Screening crystals that contain antimony for a target volume per atom

I search 13 crystals that contain antimony for a volume per atom of 22.0 Å³, within 0.5 Å³, calculating each candidate in turn with AM05 in SIESTA. Below, each candidate is listed with its mean atomic mass, which I already have.

| candidate | structure | mean atomic mass (u) |
|---|---|---|
| Ga3SbAs2 | P3m1 | 80.13 |
| LiZnSb | half-Heusler | 64.69 |
| In3Sb2As | I-4m2 | 110.48 |
| ScSb | P6_3/mmc | 83.36 |
| GaIn5Sb5As | Cm | 110.63 |
| V2Sb2P3Cl3 | Pmm2 | 54.47 |
| TaAg2SbO6 | R-3 | 61.44 |
| In8SbAsP6 | Cm | 81.32 |
| SnSb | rock salt | 120.23 |
| SnSb2Te2S2 | I-4m2 | 97.36 |
| Ga2In6SbAsP6 | Cm | 75.68 |
| KCdSb | P4/nmm | 91.09 |
| In3SbAsP | Imm2 | 95.35 |

For crystals that contain antimony, earlier results link a higher mean atomic mass to a larger volume per atom in most cases. I pick candidates with this in mind.

For ScSb, the first candidate, the volume per atom comes out as 30.8 Å³.

Above the target. A crystal with a lower mean atomic mass comes next, V2Sb2P3Cl3 with 54.47 u, giving 22.0 Å³.

This is the crystal I was looking for, so the search ends here.